**Identifying a crystal with a given minimum direct gap among crystals that contain silicon**

Using LDA in CP2K, we calculated the minimum direct gap for one candidate at a time in order to find which of 13 crystals that contain silicon reaches 1.15 eV within 0.20 eV. All calculations were carried out on structures relaxed beforehand with PBEsol.

Below, the candidates are listed together with their previously known mean atomic mass.

```json
[
  {"candidate": "Si2Ge3Sn", "structure": "Imm2", "mean atomic mass (u)": 65},
  {"candidate": "Si2N2O", "structure": "Cmc2_1", "mean atomic mass (u)": 20},
  {"candidate": "Si7SnC8", "structure": "Pm", "mean atomic mass (u)": 26},
  {"candidate": "Na2Zn2SiSe", "structure": "P4mm", "mean atomic mass (u)": 47},
  {"candidate": "SiGe3O8", "structure": "C2", "mean atomic mass (u)": 31},
  {"candidate": "Si2Ge", "structure": "P3m1", "mean atomic mass (u)": 43},
  {"candidate": "Sc2AlGaSiO8", "structure": "Cm", "mean atomic mass (u)": 26},
  {"candidate": "Ca2SiO4", "structure": "Pnma", "mean atomic mass (u)": 25},
  {"candidate": "Si4Ge", "structure": "R3m", "mean atomic mass (u)": 37},
  {"candidate": "Si3N4", "structure": "Fd-3m", "mean atomic mass (u)": 20},
  {"candidate": "Sc2Si2O7", "structure": "C2/m", "mean atomic mass (u)": 23},
  {"candidate": "MgSiN2", "structure": "Pna2_1", "mean atomic mass (u)": 20},
  {"candidate": "Na2Si2Se5", "structure": "Cmcm", "mean atomic mass (u)": 55}
]
```

The selection relied on a trend seen in earlier results for crystals that contain silicon, in which a higher mean atomic mass usually accompanies a smaller minimum direct gap.

Si3N4 was calculated first, with a minimum direct gap of 3.27 eV.

The result lies above the target. The next candidate, Si4Ge, has a higher mean atomic mass (37 u) and gave 1.25 eV.

As the value lies within the tolerance, this is the crystal sought, found after two runs.